The task was to set the biaxial strain in the (001) plane so that W3MoTe2S6 (Pm) had a density of 7.767 g/cm³, within 0.010 g/cm³. Calculations with PBE+D3(BJ) in VASP answered it. The available settings were -0.75, 0, +0.75 and +1.5 %. No others could be used.

At -0.75 %, the first run gave 7.955 g/cm³. The current value was too high. The next step followed from the fact that stretching a crystal usually lowers its density. We chose 0 %. It gave 7.861 g/cm³. We drew a straight line through the last two results. It hit the target near +0.75 %. We ran the closest setting, +0.75 %, and got 7.768 g/cm³. The target was 7.767 g/cm³, and this result fell within the tolerance. The search ended.